# Screening calcium-doped crystals that contain oxygen by change in volume per atom

PBEsol calculations in the unnamed plane-wave code are run on 13 calcium-doped crystals that contain oxygen, one at a time, until one shows a change in volume per atom of 2.4 % within 0.2 %.

The distance to the site's neighbours of every candidate is known from earlier calculations and listed below.

| candidate | crystal structure | defect | mean distance to neighbours (Å) |
|---|---|---|---|
| Sr6TaO8 | Fm-3m | Ca-doped, cell of 30 atoms | 2.46 |
| IrO2 | P4_2/mnm | Ca-doped, cell of 24 atoms | 2.15 |
| BaSrTi2O6 | Cm | Ca-doped, cell of 40 atoms | 2.78 |
| LiO | P6_3/mmc | Ca-doped, cell of 72 atoms | 2.24 |
| ZrO2 | P2_1/c | Ca-doped, cell of 24 atoms | 2.32 |
| ScNbO4 | P2/c | Ca-doped, cell of 24 atoms | 2.28 |
| La2MgMnO6 | R-3 | Ca-doped, cell of 40 atoms | 2.17 |
| BaO | NiAs type | Ca-doped, cell of 36 atoms | 2.52 |
| LiLa2FeO6 | R-3 | Ca-doped, cell of 40 atoms | 2.60 |
| ScTaO4 | P2/c | Ca-doped, cell of 24 atoms | 2.28 |
| Mg2Sc6O | Fm-3m | Ca-doped, cell of 36 atoms | 3.26 |
| Gd2O3 | Ia-3 | Ca-doped, cell of 40 atoms | 2.37 |
| SrYCoO4 | I4mm | Ca-doped, cell of 35 atoms | 2.55 |

Earlier results for calcium-doped crystals that contain oxygen show that those with a larger distance to the site's neighbours mostly have a smaller change in volume per atom. This guides the choice.

For Ca-doped BaSrTi2O6, the first candidate, the calculated change in volume per atom is −1.0 %. The last result is below the target, so Ca-doped ScNbO4 follows, whose distance to the site's neighbours of 2.28 Å is smaller. It yields 3.1 %. A linear estimate from the last two results places the target near a distance to the site's neighbours of 2.37 Å. The closest candidate left is Ca-doped Gd2O3, at 2.37 Å, which yields −0.3 %. The result lies below the target. A crystal with a smaller distance to the site's neighbours comes next, Ca-doped ZrO2 (2.32 Å), and gives 2.3 %. This is the crystal the search was looking for. It took four runs.